The aim is to find, among 9 crystals that contain lead, one with a bulk modulus of 54.99 GPa within 6.00 GPa. Candidates are calculated one by one using PBEsol in CP2K 2026.2.

Values of volume per atom from earlier calculations are available for all candidates:

| candidate | volume per atom (Å³) |
|---|---|
| TaPbNO2 (P4/mmm) | 13.3 |
| Pb4Te2SeS (Pmmm) | 31.8 |
| ZnPbS2 (R-3m) | 20.8 |
| SrPbO3 (cubic perovskite) | 15.9 |
| ZrNbPb2O6 (Fm-3m) | 14.0 |
| Ca3La3CdPb (R-3m) | 32.5 |
| MoPbO3 (cubic perovskite) | 12.9 |
| PbTiO3 (cubic perovskite) | 12.2 |
| SnPb3TeSe3 (Cm) | 30.4 |

Earlier results for crystals that contain lead show that those with a larger volume per atom mostly have a lower bulk modulus, and this guides the choice of the next candidate.

The search starts with MoPbO3. Its bulk modulus comes out at 203.60 GPa. Since the value is too high, SnPb3TeSe3 is tried next because of its larger volume per atom of 30.4 Å³. Its result is 42.49 GPa. The last result is short of the target, so the search moves to ZnPbS2, which has a smaller volume per atom (20.8 Å³). It returns 74.53 GPa. The search ends here without a match. On the basis of the results so far and the rule guiding the search, the wanted crystal should have a volume per atom between 20.8 Å³ and 30.4 Å³, but none of the candidates not yet calculated falls in that range. The closest result was that of SnPb3TeSe3, at 42.49 GPa.